Target: a lattice parameter a of 5.169 Å (tolerance 0.003 Å) for ScAlGa2N4 (Pm), adjusted through the pressure. Method: r2SCAN, VASP. The computed settings are restricted to 0, 2, 4 and 6 GPa.

The search starts at 0 GPa, with a result of 5.208 Å. The result is too high. The side of the next step is fixed by the fact that pressure usually shortens the lattice parameters, and the run at 2 GPa gave 5.188 Å.

Drawing a straight line through the last two points places the target at about 3.9 GPa. The run at 4 GPa, the nearest available setting, gives 5.169 Å. The deviation from the target of 5.169 Å is within the tolerance, and the search ends after three runs.